The question addressed here is which of 11 crystals of space group I-4 reaches an effective hole mass of 2.354 mₑ, with a tolerance of 0.090 mₑ. It is answered by calculating the effective hole mass with r2SCAN in VASP, candidate by candidate.

The following table lists the minimum direct gap of the candidates, taken from previous calculations.

| candidate | minimum direct gap (eV) |
|---|---|
| BeTeO4 | 3.748 |
| In4SeC2S | 0.791 |
| Sc2CdTe4 | 2.038 |
| Cd2SiGeAs4 | 0.564 |
| ZnGa2Se4 | 2.025 |
| AlGaAg2Te4 | 1.143 |
| GaIn4P5 | 1.239 |
| ZnSnPbSe4 | 1.445 |
| Zr2HfTiO8 | 3.966 |
| ZnAg2SiTe4 | 1.060 |
| Ga4InSb4P | 0.523 |

Among crystals of space group I-4, earlier results indicate that a larger minimum direct gap mostly goes with a larger effective hole mass. The choice of candidates follows this trend.

ZnSnPbSe4 is taken as the starting candidate, and its effective hole mass is found to be 1.306 mₑ.

This lies below the target. With its larger minimum direct gap of 2.038 eV, Sc2CdTe4 is calculated next and gives 2.266 mₑ.

Sc2CdTe4 meets the target, with 2.266 mₑ, after two runs.